Exercise: which of 9 films that contain bromine has an electron affinity of 1.83 eV, within 0.10 eV? The electron affinity is calculated one candidate at a time with r2SCAN in GPAW. For each candidate, the mean nearest-neighbour distance from earlier calculations is:

```
candidate       crystal structure                               film  mean nearest-neighbour distance (Å)
Ge4Br(0001)                     –  13 Å, H-capped, Br at the surface                                2.407
LiBr(001)               rock salt                              8.3 Å                                2.683
Si2Ge2Br(0001)                  –  13 Å, H-capped, Br at the surface                                2.353
CuBr(110)             zinc blende                              8.1 Å                                2.389
CsGeBr2Cl(010)                 Cm                              4.0 Å                                2.645
Ca3Br2F4(111)                   –             9 Å, Br at the surface                                2.465
NaBr(110)               rock salt                              6.3 Å                                2.924
RbBr(110)               rock salt                              7.4 Å                                3.410
Cs2IBr(110)                P4/mmm                              9.3 Å                                3.770
```

For films that contain bromine, earlier results indicate that the electron affinity is mostly smaller where the mean nearest-neighbour distance is larger. The choice of candidates follows this trend.

For CuBr(110), the first candidate, the calculation gives 3.60 eV. The result exceeds the target. We therefore choose NaBr(110), whose mean nearest-neighbour distance is larger (2.924 Å), and obtain 1.86 eV. Since this agrees with the target 1.83 eV, the crystal sought has been found.